## Choosing among crystals that contain chlorine by their volumes per atom

Among 15 crystals that contain chlorine, we look for one with a volume per atom within 0.60 Å³ of 19.04 Å³. Calculations with PET-MAD-S 1.6 in UPET are run for one candidate at a time.

The following table gives the known mean atomic mass for each candidate.

| candidate | structure | mean atomic mass (u) |
|---|---|---|
| Cu4I3Cl | Cm | 84 |
| Mg4ClF7 | Pm | 22 |
| Sc2Br3Cl3 | Pm | 54 |
| KSr2AsCl2 | P-6m2 | 60 |
| CsKTlAgCl6 | P4/nmm | 70 |
| ZrBrCl | P4/nmm | 69 |
| RbKTiCl6 | F-43m | 43 |
| Li4AgBr2Cl3 | Immm | 40 |
| Ag2AuAsCl6 | Fm-3m | 70 |
| BaSrCl2F2 | R-3m | 56 |
| Rb2BrCl | P4mm | 72 |
| CaHCl | P6_3/mmc | 26 |
| In2H2Cl3F | Fmmm | 45 |
| AlSbP2Cl2 | P2/m | 47 |
| Cs2Cd2Br3Cl3 | R-3m | 84 |

In crystals that contain chlorine, as earlier results show, the volume per atom is mostly larger where the mean atomic mass is higher. This points to which candidate to take.

First, In2H2Cl3F is calculated. The result is 21.88 Å³. The value exceeds the target, which points to a crystal with a lower mean atomic mass. Li4AgBr2Cl3 has 40 u, and its calculation gives 19.45 Å³. No further crystals need to be checked, since this one is within the tolerance of the target.